This section looks for the thickness of a film with (110) faces that gives PbTe (rock salt) an electron affinity of 3.84 eV, within 0.02 eV. All runs use PBE in Quantum ESPRESSO. Calculations are available only at 4.6, 9.3, 13.9 and 18.6 Å.

The first run is at 18.6 Å. It gives 3.98 eV. A value that is too high came from the first run. That run used a setting at the end of the range. The remaining candidates all lie on one side. 13.9 Å comes next. The result is 3.94 eV. The last step brought the value closer but not close enough. The search continues to 9.3 Å. The result is 3.84 eV. The result matches the target of 3.84 eV within the tolerance. No further run is needed.